At what biaxial strain in the (11-20) plane does the density of Hf2S (P6_3/mmc) equal 11.05 g/cm³ to within 0.01 g/cm³? This is determined by PET-OMat-S calculations in UPET 0.3.1. Calculations are available only at the following settings: -0.5, 0, +0.5 and +1 %.

A first calculation at +0.5 % returns 10.99 g/cm³. The setting 0 % is chosen next, since the value so far is too low and stretching a crystal usually lowers its density. The calculation at 0 % gives 11.05 g/cm³. The deviation from 11.05 g/cm³ is within the tolerance. The search is complete after two runs.